We look for the thickness of a film with (100) faces that brings the electron affinity of Cs2CdCl4 (I4/mmm) to 2.624 eV, within 0.020 eV, using HSE06 calculations in VASP. The geometries come from a prior relaxation with PBE. The accessible settings are limited to 5.4, 8.1, 10.8 and 13.4 Å.

A first run at 10.8 Å yields 2.389 eV. The value is below the target, but one run cannot show the direction. At 5.4 Å the result is 2.143 eV. The last step went the wrong way. The next run, on the other side, is at 13.4 Å and gives 2.614 eV. This matches the target of 2.624 eV within the tolerance, so the search ends after three runs.